Which biaxial strain in the (0001) plane brings the maximum zone-centre phonon frequency without LO shift of AlNi (R-3m) to 338 cm⁻¹, within 1 cm⁻¹? PBE calculations in the unnamed plane-wave code give the answer. We can run at -0.8, 0, +0.8 and +1.6 % only.

First run at -0.8 %: 343 cm⁻¹. Because the first run already sits at the end of the available range and its result is too high, the search continues on the one remaining side with 0 %, which yields 341 cm⁻¹. The last step went the right way but not far enough, so the next run goes further, to +0.8 %: 338 cm⁻¹. With this result inside the tolerance, the search is complete.